# Searching crystals of three elements for a given mean nearest-neighbour distance

The question is which of 12 crystals of three elements has a mean nearest-neighbour distance of 3.003 Å, within 0.030 Å. The mean nearest-neighbour distance is calculated with PBE in Quantum ESPRESSO 7.5, for one candidate at a time.

The candidates and their known values of mean atomic mass are shown below.

| candidate | mean atomic mass (u) |
|---|---|
| AlGa3O6 (Cm) | 33.2 |
| MgGa2O4 (spinel) | 32.5 |
| Ge2N2O (Imm2) | 37.9 |
| LiCuAg (Imma) | 59.5 |
| SrMg2Sb2 (P-3m1) | 76.0 |
| Al3CdNi12 (P4/mmm) | 56.1 |
| HfWO5 (Pmn2_1) | 63.2 |
| TiAl2Ru (F-43m) | 50.7 |
| TiIrO4 (Cmmm) | 50.7 |
| Zn2TeSe (P-4m2) | 84.3 |
| CuScO2 (P6_3/mmc) | 35.1 |
| GePbC2 (P6_3mc) | 76.0 |

Earlier results for crystals of three elements show that those with a higher mean atomic mass mostly have a larger mean nearest-neighbour distance. This guides the choice.

The first candidate is CuScO2. Its mean nearest-neighbour distance comes out as 1.914 Å.

This lies below the target. A crystal with a higher mean atomic mass is tried next: SrMg2Sb2, at 76.0 u. The result is 2.989 Å.

That matches the target. No further crystal needs to be checked.